The question addressed was which of 11 crystals that contain copper attains a density of 4.278 g/cm³, within 0.200 g/cm³. The density was calculated successively for single candidates, using PET-OMAD-S with UPET 0.3.1. For all candidates, the mean atomic mass was known beforehand. The values are given below.

```
candidate             mean atomic mass (u)
TiAl4Cu (I4/mmm)                        37
CuSn2Pb2 (Ccc2)                        143
Sc4Cu2AsPSe4 (C222)                     61
CuSe (P4_2/mmc)                         71
Mg3Cu3Ag2 (C222)                        60
LiCuS (half-Heusler)                    34
CuAgAs2S2 (Pmn2_1)                      64
ZnCuRh4O8 (F-43m)                       48
NaSc2CuTe4 (P4/mmm)                     86
Cu2Sb (P4/nmm)                          83
CdCu2SnSe4 (Aem2)                       84
```

Since, for crystals that contain copper, a higher mean atomic mass has mostly been accompanied by a higher density in earlier results, candidates are chosen with this in view.

The first candidate was Cu2Sb, for which a density of 8.736 g/cm³ was obtained. Since the last result was too high, a candidate with a lower mean atomic mass was taken. For LiCuS (34 u), 4.157 g/cm³ was obtained. This crystal meets the tolerance and is recorded as the result of the search, which required two runs.